At which pressure does the lattice parameter a of CdSe (wurtzite) reach 4.16 Å, within 0.01 Å? We answer this with r2SCAN+D4 calculations in VASP. Runs can be performed at 0, 2, 4, 6 and 8 GPa, but not at any intermediate setting.

We start at 0 GPa, which gives 4.33 Å. Given that pressure usually shortens the lattice parameters, we step from a result that is too high to 2 GPa. There we find 4.28 Å. The last two runs suggest, on a straight line, a setting of about 6.8 GPa. We use 6 GPa and get 4.19 Å. A linear estimate from the last two results points to about 7.3 GPa, so we run at 8 GPa and obtain 4.16 Å. That result meets the target of 4.16 Å within the tolerance, and we stop after four runs.